## Setting the density of Al3NiAg (P3m1) through the biaxial strain in the (0001) plane

For Al3NiAg (P3m1), a density of 4.88 g/cm³ is wanted, within 0.01 g/cm³. The biaxial strain in the (0001) plane that gives it is found from PBE calculations in the unnamed code. Available settings: 0, +1.2, +2.4 and +3.6 %. No other settings can be run.

At 0 %, a first value of 5.18 g/cm³ is obtained. The present value is too high. The side to search is set by a known relation: stretching a crystal usually lowers its density. Accordingly +1.2 % is used. It yields 5.08 g/cm³. The target is placed at about +3.6 % by a straight line through the last two runs. The run at +3.6 %, the nearest setting, gives 4.89 g/cm³. This is within the tolerance, and the search ends.